Candidate search for a specified band gap among crystals that contain tin

This search looked for a crystal among 15 crystals that contain tin whose band gap was 4.660 eV to within 0.200 eV. Each candidate was calculated separately with G0W0@PBE in ABINIT 10.8.3. Structural relaxation had been done earlier with PBE, and those structures were used as input.

The candidates and their known mean atomic mass were as follows.

| candidate | structure | mean atomic mass (u) |
|---|---|---|
| CsSnI2Cl | Pmmm | 108.2 |
| GeSnO3 | Amm2 | 47.9 |
| CsSnBr3 | cubic perovskite | 98.3 |
| ZrSnO4 | Cmmm | 45.7 |
| SnSiO4 | F-43m | 35.1 |
| CaGaSnH | P3m1 | 57.4 |
| SnCO4 | I-4 | 32.5 |
| Li2SnN2 | P-3m1 | 32.1 |
| GeSnO4 | P-4m2 | 42.6 |
| MgSnO3 | cubic perovskite | 38.2 |
| HfSnO4 | Cmmm | 60.2 |
| K2Sn2SbP | P3m1 | 78.1 |
| ZrSnO4 | P-4m2 | 45.7 |
| BaSnO2 | P4mm | 72.0 |
| SnSiO4 | Cmmm | 35.1 |

Earlier results for crystals that contain tin showed that those with a higher mean atomic mass mostly had a smaller band gap. This guided the choice of candidates.

GeSnO3 was calculated first and gave 2.273 eV. Being too low, the value called for a crystal with a lower mean atomic mass. SnCO4, at 32.5 u, was chosen and gave 4.692 eV. The target was met by SnCO4, at 4.692 eV, after two runs in total.